Here's a search through 10 crystals of space group C2/m for a band gap of 2.0 eV (tolerance 0.2 eV). Each band gap is a TPSS calculation in VASP, done one candidate at a time. Structural relaxation was done separately, with r2SCAN, before any of these values were calculated. These are the candidates, along with their mean atomic mass, which is already known:

```
candidate   mean atomic mass (u)
BaBiO3                     78.86
Hf3TiNb2N6                 71.10
HfTa3C4                    96.17
Ta2Nb3C5                   70.07
Sc5InN6                    35.30
TiGe3O8                    32.81
CdSnO3                     55.82
Ta2CN                      96.98
Ba2LaSbO6                  63.13
LuYO3                      62.37
```

What helps here is that, in earlier results for crystals of space group C2/m, a higher mean atomic mass has mostly come with a smaller band gap. So the mean atomic mass can guide which one to check.

I started with Ta2CN, which gives 0.0 eV.

Too low. Moving to a lower mean atomic mass, the next candidate is Ta2Nb3C5 (70.07 u), which gives 0.0 eV.

That's below the target. Next is Sc5InN6, whose mean atomic mass is lower at 35.30 u, and it gives 0.6 eV.

That's too low, so next is a crystal with a lower mean atomic mass: TiGe3O8, at 32.81 u. It gives 1.9 eV.

This one meets the target of 2.0 eV, so the search ends here after four runs.